There are 13 candidates, all crystals of space group Cmcm. The goal is a mean nearest-neighbour distance of 2.8732 Å, with a tolerance of 0.0300 Å. Calculations use MACE-MPA-0 in MACE 0.3.16, one crystal at a time. For every candidate, the mean atomic mass is already known:

```
candidate,mean atomic mass (u)
MgZr2O5,35.84
CsLuCdS3,86.08
CsAuSe,136.28
YAlSi,47.99
LaY2TaO7,55.42
ZrCu,77.39
Ti2Nb,62.88
SrScCuS3,48.72
Cu3Se2S,63.44
ZrNi,74.96
CsCuO,70.82
LiBi2,141.63
Ni3Se2S,61.01
```

Earlier results for crystals of space group Cmcm show a trend. Those with a higher mean atomic mass mostly have a larger mean nearest-neighbour distance. This guides the choice.

The first candidate is Cu3Se2S. Its mean nearest-neighbour distance comes out at 2.3417 Å. Too low. CsAuSe, with a higher mean atomic mass of 136.28 u, comes next. It yields 2.8557 Å. This is the crystal that was looked for. The search took two runs.